# Finding the strain along [0001] under uniaxial stress that gives ZnS (P6_3mc) the wanted volume per atom

At which strain along [0001] under uniaxial stress does the volume per atom of ZnS (P6_3mc) reach 19.88 Å³, within 0.01 Å³? We answer this with calculations using Stillinger-Weber in LAMMPS 22 Jul 2025. Only the settings -1, 0, +1 and +2 % can be used for the runs, so we have to pick from this list.

The calculation at 0 % comes first and gives 19.75 Å³. The value so far is too low. Since stretching a crystal usually gives it more volume, the next run uses +1 %, and it gives 19.81 Å³. Following a straight line through the last two runs, the target should be at about +2.2 %. So we try +2 %, the nearest available setting, and get 19.88 Å³. We have hit the target of 19.88 Å³ closely enough, so no more runs are needed. In total the search took three runs.